Pressure and the density of ReB2 (P6_3/mmc)

For ReB2 (P6_3/mmc), the aim is a density of 13.25 g/cm³ within 0.03 g/cm³, reached by varying the pressure. The runs use LDA in GPAW 26.7.0. Runs can be carried out at 0, 2, 4 and 8 GPa, and at no other setting.

A first calculation at 4 GPa yields 13.20 g/cm³.

Physical reasoning fixes the next step. The present value is too low, and pressure raises the density, so the search continues with 8 GPa, giving 13.34 g/cm³. The search concludes without success. The target of 13.25 g/cm³ lies between the values for the adjacent settings 4 GPa and 8 GPa, and both miss it by more than the tolerance. The closer value, 13.20 g/cm³, belongs to 4 GPa. A linear estimate puts the required setting at about 5.4 GPa.